**Finding the pressure that gives GaN (wurtzite) a chosen minimum direct gap**

Here the pressure serves as the setting to be tuned. The goal is a minimum direct gap of 4.0 eV for GaN (wurtzite), within 0.1 eV, as calculated with PBE0@PBE in GPAW. Before these calculations, all structures were relaxed with PBE. The calculations are available only at the following settings: 0, 3, 6 and 9 GPa.

A first calculation is made at 0 GPa. It yields 3.6 eV.

The first run was made at an extreme setting. Its result was too low. This left only the settings on one side as candidates. The next choice was 3 GPa, which gave 3.7 eV.

The last step went the right way but not far enough. The next run is at 6 GPa, further on. It gives 3.8 eV.

The result moved toward the target without reaching it. A run further along, at 9 GPa, gives 4.0 eV.

The run at 9 GPa gives 4.0 eV, which meets the target. In total, four runs were needed.